**Pressure as a means to set the volume per atom of ScGaN2 (P3m1)**

For ScGaN2 (P3m1), the volume per atom is to reach 12.8 Å³, within 0.1 Å³. The pressure needed for this is found with PET-OMat-S calculations in UPET 0.3.1. Runs are available only at 0, 5, 10 and 15 GPa.

The first setting is 0 GPa. It gives 13.2 Å³. The next run uses 5 GPa and gives 12.8 Å³. This choice follows from the last result, which was too high, and from the fact that pressure lowers the volume per atom. That is within the tolerance, so no further run is needed.